At what biaxial strain in the (0001) plane does the density of NbWTeS3 (P3m1) reach 7.13 g/cm³, within 0.01 g/cm³? Calculations with PBE+D3(BJ) in the unnamed code answer this. The available settings are 0, +0.8, +1.6 and +2.4 %. No others can be computed.

The first run, at 0 %, gives 7.20 g/cm³. The result is too high, and stretching a crystal usually lowers its density. So +1.6 % is the next setting. It yields 7.07 g/cm³. A straight line through the last two runs reaches the target near +0.86 %. The nearest available setting is +0.8 %, which gives 7.14 g/cm³. This is within the tolerance. The search ends.